**Matching a wanted longitudinal speed of sound within a set of crystals of four elements**

Target: a longitudinal speed of sound of 1.9 km/s, with a tolerance of 0.2 km/s. Candidates: 12 crystals of four elements. Each is calculated in turn with PBEsol in the unnamed code.

The candidates and their volume per atom, as found in earlier calculations, are these:

```
candidate            volume per atom (Å³)
Hg3TeSeS (Imm2)                      29.4
CsAg2ICl2 (P2_1/m)                   31.7
GaB2SbAs2 (P3m1)                     17.9
Cs4GeSnCl12 (R-3m)                   30.3
Al3InSb3As (Pm)                      28.8
Al3AgAs2Se2 (P-4m2)                  23.5
ScAl3Ga2N6 (Cm)                      11.4
Zn2CdHgS4 (P3m1)                     22.0
Ba2TiSiO6 (Fm-3m)                    11.6
Mg2Zn2CdSe5 (Imm2)                   24.9
Ca2LaRuO6 (R-3)                      13.8
Ca2CdSe2F2 (P-4m2)                   19.5
```

Earlier results for crystals of four elements point to a trend. A larger volume per atom mostly comes with a lower longitudinal speed of sound, so we pick candidates accordingly. We start with Mg2Zn2CdSe5. Its longitudinal speed of sound comes out as 4.2 km/s. That result is too high, so a crystal with a larger volume per atom comes next: CsAg2ICl2, whose volume per atom is 31.7 Å³. It gives 1.8 km/s. At 1.8 km/s, the result for CsAg2ICl2 meets the target of 1.9 km/s. In total we needed two runs.